**Setting strain along [110] under uniaxial stress to obtain a target volume per atom for ZnS (zinc blende)**

This search looked for the strain along [110] under uniaxial stress that brought the volume per atom of ZnS (zinc blende) to 19.46 Å³, with a tolerance of 0.01 Å³, using r2SCAN in VASP 6.6.1. Only the settings -1, 0, +1 and +2 % were available for the runs.

The search began at +2 %, which gave 19.70 Å³. At this point the result was too high. It is known that stretching a crystal usually gives it more volume. The search therefore moved to +1 %, which gave 19.62 Å³. The last two runs, joined by a straight line, pointed to about −1.0 %. At −1 %, the closest available setting, the result was 19.46 Å³. With the result within the tolerance around the target of 19.46 Å³, the search was complete after three runs.